**Screening of crystals of three elements for a target band gap**

This section describes a search among 10 crystals of three elements for a band gap of 2.08 eV (tolerance 0.20 eV). Candidates were calculated sequentially with TASK in GPAW. Structural relaxation had been carried out with r2SCAN before the present calculations.

Known values of mean atomic mass for the candidates are collected in the table below.

```
candidate,mean atomic mass (u)
YPtSb (half-Heusler),135.2
SnSO (Imma),55.6
Cs3TeF (Pm-3m),109.1
Hg4Se3S (P-43m),133.9
Al2InP3 (I-4m2),43.6
TiRuTe (half-Heusler),92.2
K2CuSb (Cmcm),65.9
Ge3Te2Se (C2/m),92.0
Sr6SnO8 (Fm-3m),51.5
Al3InP4 (I-42m),40.0
```

Earlier results for crystals of three elements show that those with a higher mean atomic mass mostly have a smaller band gap, and this trend was used to guide the choice of candidates.

Starting with K2CuSb, the calculated band gap is 1.87 eV. The result is under the target, so we moved to SnSO, a crystal with a lower mean atomic mass (55.6 u). Its value is 2.06 eV. Its value matches the target of 2.08 eV within the tolerance, so this is the crystal being looked for.